Problem: from 13 crystals of space group C222, find a crystal with a longitudinal speed of sound of 7.81 km/s (tolerance 0.20 km/s). The longitudinal speed of sound is computed with PET-OMat-S in UPET for one candidate at a time. The mean nearest-neighbour distance of each candidate is known from earlier calculations and is listed below.

| candidate | mean nearest-neighbour distance (Å) |
|---|---|
| Hf3VSi8 | 2.58 |
| Zr3TaSi8 | 2.62 |
| Ti2VMoSi8 | 2.50 |
| ZnBeCd3Te4Se | 2.61 |
| TaVSi4 | 2.53 |
| TaNb3Si8 | 2.57 |
| NbW2Si6 | 2.56 |
| ZnCdHgSe3 | 2.60 |
| NiCu2Ir2Ru3 | 2.63 |
| V2Zn5In | 2.73 |
| Zn3Te2Se | 2.62 |
| Hf3TaSi8 | 2.60 |
| Hf3NbSi8 | 2.60 |

For crystals of space group C222, earlier results suggest that a larger mean nearest-neighbour distance usually comes with a lower longitudinal speed of sound, so the choice follows that trend.

We start with NbW2Si6, which gives 6.77 km/s. A candidate with a smaller mean nearest-neighbour distance should bring the value up. The next one is TaVSi4, whose mean nearest-neighbour distance is 2.53 Å, and it gives 7.13 km/s. The result is below the target. The next candidate should have a smaller mean nearest-neighbour distance, and Ti2VMoSi8 (mean nearest-neighbour distance 2.50 Å) gives 8.36 km/s. The search ends here without a result. According to the results so far and the rule that guided the search, the mean nearest-neighbour distance of the wanted crystal should lie in the interval from 2.50 Å to 2.53 Å. No untried candidate has a mean nearest-neighbour distance in that interval. The closest value, 8.36 km/s, belongs to Ti2VMoSi8.